The question is which biaxial strain in the (0001) plane brings the band gap of CaMg2Bi2 (P-3m1) to 0.50 eV, within 0.01 eV. Calculations with PBE in FLEUR answer it. The geometries are PBEsol-relaxed. The set of possible settings is limited to -0.5, 0, +0.5 and +1 %.

At 0 %, the first result is 0.57 eV.

The value exceeds the target. One run cannot show which way to go. A second run at +0.5 % gives 0.50 eV. The value falls inside the tolerance. The search took two runs in all.